Tuning the mean nearest-neighbour distance of ScAlN2 (R-3m) by biaxial strain in the (10-10) plane

This search looks for the biaxial strain in the (10-10) plane giving ScAlN2 (R-3m) a mean nearest-neighbour distance of 2.1267 Å, with a tolerance of 0.0020 Å. Each run is a PBE calculation in the unnamed code. The set-up allows 0, +1.2, +2.4 and +3.6 % only, so any answer has to come from one of these.

We begin at +3.6 %, which gives 2.1067 Å.

Value too low on the first run, at the limit of the range. With only one side left to try, +1.2 % is the obvious next step. It returns 2.1280 Å.

That is near enough to 2.1267 Å. Search finished after two runs.

If one interpolates between the runs, the setting for exactly 2.1267 Å comes out near +1.35 %.